## Matching a wanted minimum direct gap within a set of crystals that contain phosphorus

The aim is to find, among 14 crystals that contain phosphorus, a crystal whose minimum direct gap is 0.669 eV to within 0.040 eV. Candidates are calculated one after another using PBE in CP2K 2026.2. Prior to these calculations, all structures were relaxed using rev-vdW-DF2.

Known values of mean atomic mass for the candidates are listed in the following table.

| candidate | structure | mean atomic mass (u) |
|---|---|---|
| NiPO3 | C2/m | 27.53 |
| Ga2PBr | P-6m2 | 62.58 |
| Al2PCl | P-6m2 | 30.10 |
| AlB3P4 | Pmm2 | 22.91 |
| PtSnP2Se6 | C2 | 84.96 |
| GaBP2 | P-6m2 | 35.62 |
| Ga2PCl | P-6m2 | 51.47 |
| Al2B2PN3 | Pmm2 | 18.57 |
| NiPS3 | C2/m | 37.17 |
| Al2B4PN5 | Cm | 16.52 |
| InPb2PO6 | Pmm2 | 65.62 |
| In2PBr | P-6m2 | 85.13 |
| MnPS3 | C2/m | 36.42 |
| NiPSe3 | C2/m | 65.32 |

Previous calculations on crystals that contain phosphorus show that a smaller minimum direct gap is mostly found together with a higher mean atomic mass. The next candidate is chosen with this in mind. The first result, for Al2B2PN3, is 1.637 eV. Being too high, the last result points to a higher mean atomic mass. In2PBr, with 85.13 u, is calculated next and gives 0.625 eV. The straight line through the two most recent results reaches the target near a mean atomic mass of 82.24 u. PtSnP2Se6, with 84.96 u, is the closest candidate left. Its result is 0.732 eV. The search is concluded without success. On the evidence so far, and following the rule that directed the search, a mean atomic mass between 84.96 u and 85.13 u would be required. No candidate yet untried lies in that interval. The result nearest to it was 0.625 eV, obtained for In2PBr.